## Search among crystals of space group Cm for a wanted band gap

Among 14 crystals of space group Cm, we looked for a crystal with a band gap of 3.948 eV, within 0.100 eV. Each candidate was calculated separately with PBE in ABINIT. The calculations started from crystal structures that had been relaxed with PBEsol. The known mean atomic mass of each candidate is given below.

| candidate | mean atomic mass (u) |
|---|---|
| AlWB3 | 49 |
| In2SiGeO7 | 40 |
| In4SbAsP2 | 90 |
| CdHgS2 | 94 |
| In6PN5 | 66 |
| Hf2TiSnO8 | 54 |
| GaAlP2 | 40 |
| Al3SbAsP | 51 |
| Ga3SbAsP | 73 |
| W2MoSi5Ge | 75 |
| TiSiN2O | 24 |
| B4PN3 | 15 |
| Y3AlO6 | 39 |
| Zn3CdO4 | 47 |

Earlier results for crystals of space group Cm showed that those with a higher mean atomic mass mostly had a smaller band gap, and this guided the choice of candidates.

The search began with Hf2TiSnO8. Its band gap was calculated as 3.071 eV. That was too low, so a crystal with a lower mean atomic mass came next: Y3AlO6, whose mean atomic mass was 39 u. It gave 3.891 eV. With this result close enough to 3.948 eV, the search among the crystals was complete.